Calculations with PBEsol, run in Quantum ESPRESSO, are used here to find the biaxial strain in the (110) plane that brings the density of Ta6SiGe (Pm-3) to 14.859 g/cm³ within 0.020 g/cm³. Not every setting is open to calculation. Runs can be carried out at -1, -0.5, 0, +0.5 and +1 % only.

At -1 %, the starting point, the result is 15.086 g/cm³. The result so far is too high, and physics points the way: stretching a crystal usually lowers its density. Moving accordingly to 0 % gives 14.930 g/cm³. A linear estimate puts the target at about +0.46 %. With +0.5 % as the closest available setting, the calculation returns 14.857 g/cm³. This lands close enough to the target of 14.859 g/cm³, and the search stops there.